We want the transverse strain of Ta2MoC3 (C2/m) to come to -0.178 %, within 0.040 %, by changing the strain along [001] under uniaxial stress. Calculations with PET-OMat-S in UPET 0.3.1 show when it does. The choice is limited to -1.5, -0.75, +0.75 and +1.5 %, the only settings at which runs can be made.

The search begins at -1.5 %, which gives 0.397 %. The value is too high. Since a crystal that is stretched in one direction usually shrinks across it, the next setting to try is +0.75 %, which gives -0.195 %. That is close enough to the target of -0.178 %, and we are done after two runs.